# Which of the crystals that contain manganese meets the volume per atom requirement

The goal is a volume per atom of 9.178 Å³, within 0.700 Å³, and the candidates are 16 crystals that contain manganese. Calculations with r2SCAN in the unnamed plane-wave code are done for one candidate at a time.

Below is a table of the candidates and their known mean atomic mass.

| candidate | mean atomic mass (u) |
|---|---|
| GdMn (CsCl type) | 106.09 |
| MnSe (rock salt) | 66.95 |
| MnHg (CsCl type) | 127.76 |
| MnSi (P2_13) | 41.51 |
| MnO (R-3m) | 35.47 |
| MnSb (NiAs type) | 88.35 |
| Mn3SbN (Pm-3m) | 60.12 |
| MnS (R-3m) | 43.50 |
| MnBr3 (ReO3 type) | 73.66 |
| MnTlF3 (cubic perovskite) | 63.26 |
| Mn3Si (Fm-3m) | 48.22 |
| MnCl3 (ReO3 type) | 40.32 |
| MnS (CsCl type) | 43.50 |
| MnO2 (rutile) | 28.98 |
| BaMnGe (P4/nmm) | 88.30 |
| Mn3Sb2 (P-6m2) | 81.67 |

In earlier results for crystals that contain manganese, the mean atomic mass and the volume per atom mostly rise together, so that a higher mean atomic mass tends to mean a larger volume per atom. The candidates are picked with this in mind.

The first candidate is MnSe, and its volume per atom comes out at 20.442 Å³.

That is too high. A candidate with a lower mean atomic mass is needed, so MnO2 (28.98 u) comes next and gives 9.162 Å³.

The result lies within the tolerance, which makes this the crystal the search set out to find.